The task is to find which of 13 crystals that contain cadmium comes to a transverse speed of sound of 2.064 km/s, allowing 0.060 km/s. The candidates are calculated with PET-OMat-S in UPET, one at a time.

The following table gives the mean atomic mass of all candidates, which is known beforehand.

```
candidate            mean atomic mass (u)
ZnCdBi4 (F222)                        169
CdHgTeS (P2)                          118
TaGaCd2P4 (Pmm2)                       75
Cd5PbS6 (C2/m)                         80
BeCdSi2P4 (I-4)                        38
Cd2Hg2Te3Se (P3m1)                    136
ZnCdSeS (P3m1)                         72
Cd6Te3Se2S (P31m)                     104
Al3CdNi12 (P4/mmm)                     56
Mg2Cd3TeS4 (I-4m2)                     64
Cd5SeS4 (Cm)                           77
Cd2Hg2TeSeS2 (Amm2)                   112
MgCdHg3S5 (Imm2)                       90
```

Among crystals that contain cadmium, the transverse speed of sound has mostly been found to decrease as the mean atomic mass becomes higher in earlier results, so this helped decide which candidate to try next.

1. The search starts with MgCdHg3S5, which gives 1.727 km/s.
2. This is too low, so the next candidate has a lower mean atomic mass: TaGaCd2P4, with 75 u. It gives 1.860 km/s.
3. A linear estimate points to a mean atomic mass of about 52 u. Among the remaining crystals, Al3CdNi12 is closest (56 u). For it, 3.000 km/s is found.
4. The last two results give a straight line. The target lies at a mean atomic mass of about 72 u. Of the candidates left, ZnCdSeS is closest (72 u). It gives 2.075 km/s.

This matches the target of 2.064 km/s within the tolerance, so the search among the crystals ends here.